Candidates among crystals of the CsCl type for a set elastic constant C11

The target is an elastic constant C11 of 419.6 GPa with a tolerance of 10.0 GPa, among 11 crystals of the CsCl type. Calculations use r2SCAN+rVV10 in VASP, one candidate at a time. Known mean nearest-neighbour distances from earlier calculations, one per candidate:

| candidate | mean nearest-neighbour distance (Å) |
|---|---|
| LaCd | 3.3878 |
| MgAu | 2.8198 |
| AlIr | 2.5891 |
| AlCo | 2.4386 |
| AlRh | 2.5764 |
| ZrCu | 2.8094 |
| CdAg | 2.8816 |
| LaIn | 3.4113 |
| MnRh | 2.6125 |
| HfRu | 2.7869 |
| TiRu | 2.6538 |

Earlier calculations on crystals of the CsCl type show mean nearest-neighbour distances and elastic constants C11 mostly moving in opposite directions: a larger mean nearest-neighbour distance tends to come with a lower elastic constant C11. The search relies on this.

The first calculation, for LaIn, gives an elastic constant C11 of 65.8 GPa. The result lies below the target. A crystal with a smaller mean nearest-neighbour distance comes next, TiRu (2.6538 Å), and gives 472.5 GPa. A straight line through the last two results puts the target at a mean nearest-neighbour distance of about 2.7523 Å. Of the remaining candidates, HfRu comes nearest (2.7869 Å) and gives 421.8 GPa. This crystal is the one that was looked for, so the search ends after three runs.